At which biaxial strain in the (0001) plane does the electronic permittivity of AlGaO3 (R3c) reach 3.929, within 0.008? This is answered with LDA calculations in the unnamed plane-wave code. The available settings are limited to 0, +1.2, +2.4 and +3.6 %.

At +2.4 % the result is 3.867. The result falls short of the target, but one point does not fix the direction. Second run at +1.2 %: 3.813.

A straight line through the last two runs reaches the target at about +3.8 %. The nearest available setting, +3.6 %, gives 3.929. This is within tolerance. The search ends.